## Target minimum direct gap for Ga2O3 (C2/m) and the pressure that gets there

We want the pressure that brings the minimum direct gap of Ga2O3 (C2/m) to 2.04 eV, give or take 0.01 eV. Calculations with PBEsol, run in SIESTA, are used to find it. Runs can only be done at 0, 1.5, 3 and 6 GPa. Nothing in between is available.

The first run, at 6 GPa, gives 2.31 eV. As the opening run used the end-most setting and the result was too high, the search can only go one way from here. 3 GPa gave 2.18 eV. By a linear estimate the target sits at about −0.2 GPa, so the next run is at the nearest available setting, 0 GPa. Result: 2.04 eV. This meets the target of 2.04 eV to within the tolerance, and the search ends.